To find the pressure that brings the mean nearest-neighbour distance of AlBPN (P3m1) to 1.748 Å (within 0.001 Å), I ran a series of PET-OMat-S+D3(BJ) calculations in UPET 0.3.1. My runs are limited to 0, 2, 4 and 8 GPa, with nothing in between.

At 0 GPa the first calculation gives 1.770 Å.
The current value is too high. I went to 2 GPa because pressure usually brings the atoms closer together, and that run returned 1.764 Å.
A linear estimate from the last two runs gives roughly 7.3 GPa, so the next run was at 8 GPa, the closest I can do, with 1.748 Å.
That meets the target within the tolerance, after three runs.